Finding the right pressure for a chosen lattice parameter a in RbMnCuN2 (P-4m2)

We look for the pressure that gives RbMnCuN2 (P-4m2) a lattice parameter a of 3.57 Å, within 0.01 Å. Each run is a PET-OMat-S calculation in UPET. Runs were possible at a fixed set of settings only. These were 0, 1.5, 3, 4.5 and 6 GPa.

The search begins at 0 GPa, with a result of 3.62 Å. The search tries 1.5 GPa next and gets 3.59 Å. The reason for this choice is simple. The value was too high, and pressure usually shortens the lattice parameters. Draw a straight line through the last two points. It reaches the target near 2.5 GPa. At 3 GPa, the nearest option, the result is 3.56 Å. That is within the tolerance, and the search ends.